# Searching crystals that contain iodine for a chosen effective hole mass

The question is which of 13 crystals that contain iodine has an effective hole mass of 1.902 mₑ, within 0.070 mₑ. The effective hole mass is calculated for one candidate at a time with r2SCAN in GPAW. Earlier calculations provide the band gap for all candidates. The table gives them.

| candidate | band gap (eV) |
|---|---|
| SrCaAsI (Pmm2) | 1.1 |
| NaI (rock salt) | 4.4 |
| RbGeI3 (R3m) | 1.0 |
| Cs3IBr2 (P-6m2) | 4.3 |
| CsPbI3 (cubic perovskite) | 1.7 |
| Cd4P6ICl (C2) | 1.4 |
| TlI (zinc blende) | 2.9 |
| TlGeI3 (R3m) | 1.1 |
| BiSeI (Pnma) | 1.9 |
| CsCu2I3 (Cmcm) | 2.6 |
| Pb4IBr7 (Cm) | 2.8 |
| Na3ScI4F2 (I4/mmm) | 3.0 |
| RbI (rock salt) | 4.5 |

This search draws on earlier results for crystals that contain iodine. In those, the effective hole mass was mostly larger when the band gap was larger. The next candidate is chosen accordingly. The first candidate is CsCu2I3. Its effective hole mass comes out as 1.570 mₑ. The target is higher. Hence Na3ScI4F2 is tried, whose band gap is larger at 3.0 eV. Its value is 1.911 mₑ. This is the crystal sought. The search stops after two runs.